Biaxial strain in the (10-10) plane as a control on the mean nearest-neighbour distance of GaN (wurtzite)

The task: find the biaxial strain in the (10-10) plane at which GaN (wurtzite) has a mean nearest-neighbour distance of 1.971 Å, within 0.001 Å. We calculate with PBE in VASP 6.6.1. Here the calculation accepts only a few settings, namely 0, +0.8, +1.6 and +2.4 %.

We begin at 0 %, which gives 1.968 Å. So far the result is too low. We know that stretching a crystal usually moves its atoms apart. This points us to +0.8 %, and the run there gives 1.971 Å. The result matches 1.971 Å within the tolerance, which ends the search.